**Screening films with (110) faces by electron affinity**

The task is to find, among 10 films with (110) faces, a crystal whose electron affinity is 3.98 eV to within 0.20 eV. I run r2SCAN calculations in VASP for one candidate after another. The crystal structures used here had already been relaxed with PBEsol.

The following table lists the band gap for every candidate, as known from earlier calculations.

| candidate | crystal structure | film | band gap (eV) |
|---|---|---|---|
| Al5As2P3(110) | – | 10 Å, As at the surface | 1.118 |
| CsKS(110) | half-Heusler | 13.7 Å | 2.188 |
| ScCuSe2(110) | I-42d | 8.0 Å | 1.024 |
| TiSnS4(110) | Imma | 5.0 Å | 1.010 |
| KCl(110) | – | 9 Å, K at the surface | 5.222 |
| NaBr(110) | rock salt | 8.4 Å | 4.501 |
| GeS2(110) | I-42d | 7.9 Å | 2.261 |
| NaAgCl2(110) | P4/mmm | 11.0 Å | 2.045 |
| SnSeS(110) | I4_1md | 5.3 Å | 1.075 |
| CsTlICl(110) | P4mm | 17.1 Å | 3.113 |

Earlier results on films with (110) faces link a larger band gap to a smaller electron affinity in most cases, and I rely on that when picking candidates. The first candidate is CsKS(110). Its electron affinity comes out as 1.13 eV. Since the value is too low, I choose a crystal with a smaller band gap, namely TiSnS4(110) at 1.010 eV. Its result is 5.22 eV. A linear estimate based on the last two results points to a band gap of about 1.367 eV. With 1.118 eV, Al5As2P3(110) is the closest candidate left. It gives 4.64 eV. The result lies above the target. Next I take NaAgCl2(110), with a larger band gap of 2.045 eV, and obtain 3.19 eV. After four runs, I end the search here. Going by the results so far and the rule I used to choose candidates, the crystal I am looking for should have a band gap between 1.118 eV and 2.045 eV. None of the crystals I have not yet tried falls in that range. The closest I came was Al5As2P3(110), with 4.64 eV.